The task is to find the volume per atom that brings the pressure of CdO (rock salt) to -10.8 GPa, within 0.8 GPa. Each run uses LDA in the unnamed plane-wave code. Runs are possible at 11.94, 12.189, 12.441, 12.687, 12.935, 12.947, 12.97, 13.028, 13.229, 13.488 and 13.748 Å³ only.

The first run, at 12.687 Å³, gives -3.0 GPa.

The value so far is too high. Since a smaller volume means a higher pressure, the search moves to 12.97 Å³, which gives -6.0 GPa.

A linear estimate from the last two runs puts the target near 13.423 Å³. The run at 13.488 Å³, the closest setting available, gives -10.8 GPa.

This meets the target of -10.8 GPa within the tolerance, so no further run follows.